We ask at which biaxial strain in the plane normal to [001] the volume per atom of NiSb (NiAs type) reaches 16.9 Å³, within 0.1 Å³, and answer this with PBE calculations in the unnamed code. No settings other than -4.25, -2.97, 0 and +4.36 % were considered in the runs.

At 0 %, the initial run returns 17.7 Å³. The current value is too high, and the physics offers a clear guide here: stretching a crystal usually gives it more volume. Following this, the search turns to -4.25 %, where the value is 16.9 Å³. This meets the target of 16.9 Å³ within the tolerance, which concludes the search after two runs.